## Biaxial strain in the (001) plane needed for MgHgS2 (P-4m2) to reach a target density

The task was to find the biaxial strain in the (001) plane at which the density of MgHgS2 (P-4m2) reached 5.08 g/cm³, within 0.01 g/cm³. This was determined with PBEsol calculations in VASP 6.6.1. No runs could be made outside the settings -3.6, -2.4, -1.2 and 0 %.

A first calculation at 0 % returned 5.02 g/cm³. It was known that stretching a crystal usually lowers its density. As the current value was too low, the search moved to -1.2 %, which gave 5.05 g/cm³. The last two runs, joined by a straight line, indicated about -2.4 %. At -2.4 %, the closest available, the result was 5.08 g/cm³. This was within the tolerance, and the search ended after three runs.